Among 12 crystals that contain scandium, we look for a minimum direct gap of 3.935 eV, with a tolerance of 0.200 eV. The minimum direct gap is calculated with PW91 in VASP, one crystal after another. All calculations start from structures relaxed with PBEsol.

The known mean atomic mass of each candidate is given in the following table.

```
candidate    structure  mean atomic mass (u)
ScAlO3             R3c                 23.99
ScAlN2            C2/m                 24.99
ScAl4InN6           Cm                 29.31
ScAlAsN           P3m1                 40.22
Sc4AlInN6           Pm                 33.81
ScAl2BiO6       P2_1/c                 40.39
YScAl2O6        P2_1/c                 28.38
Sc2AlN3         Cmc2_1                 26.49
ScAlO3             R32                 23.99
Sc2GeTe2Se2       Imm2                 82.24
ScInN2            R-3m                 46.95
Sc2O3            P-3m1                 27.58
```

Earlier work on crystals that contain scandium shows that their minimum direct gaps mostly fall as their mean atomic masses grow, so the mean atomic mass of a candidate is a fair guide to its minimum direct gap. Our first choice is ScAl2BiO6, with a result of 1.834 eV. Too low, so we pick a lower mean atomic mass. For ScAlO3 (R32), with 23.99 u, we get 4.551 eV. A straight line through the last two points reaches the target at a mean atomic mass near 27.71 u. The best match left is Sc2O3, with a mean atomic mass of 27.58 u, which gives 3.913 eV. So this is the crystal that matches the target of 3.935 eV, and the search ends.